The question addressed is at which pressure the lattice parameter c of AlIn2Sb2As (Imm2) reaches 6.08 Å, within 0.01 Å. This is answered by PET-OMAD-S calculations in UPET. The choice of setting is confined to 0, 1.5, 3 and 4.5 GPa, as runs cannot be performed anywhere else.

A first run was made at 0 GPa, giving 6.25 Å. Because pressure usually shortens the lattice parameters, a value that is too high indicates on which side the next setting should lie. The run is therefore made with 1.5 GPa. It gives 6.19 Å.

According to a straight line through the last two points, the target lies at about 4.3 GPa. A run at the nearest setting, 4.5 GPa, yielded 6.08 Å. The tolerance is met, so the search is ended here.